### Biaxial strain in the (0001) plane as a means of fixing the volume per atom of Ta2NbMoP4 (P3m1)

Target: a volume per atom of 16.021 Å³ ± 0.040 Å³ for Ta2NbMoP4 (P3m1). Parameter varied: biaxial strain in the (0001) plane. Method: PBEsol, GPAW. The protocol allows calculations at 0, +1.5, +3 and +4.5 % and at no intermediate or further settings.

Starting at +3 %, the calculation yields 15.750 Å³.

At this stage the result is too low, and stretching a crystal usually gives it more volume. Setting +4.5 % is therefore run next. It gives 16.037 Å³. With this result inside the tolerance, the search is concluded.